A search was made for the pressure that brought the mean nearest-neighbour distance of InBAsP (R3m) to 2.142 Å, within 0.005 Å, using calculations with PBE in GPAW 26.7.0. Runs were possible only at the following settings: 0, 2.5, 5 and 7.5 GPa.

The search began at 0 GPa, where the result was 2.223 Å. The current value was too high, and because pressure usually brings the atoms closer together, the search turned to the side this implied. At 5 GPa the result was 2.139 Å. This value satisfied the tolerance set for the target, and the search finished after two runs in total.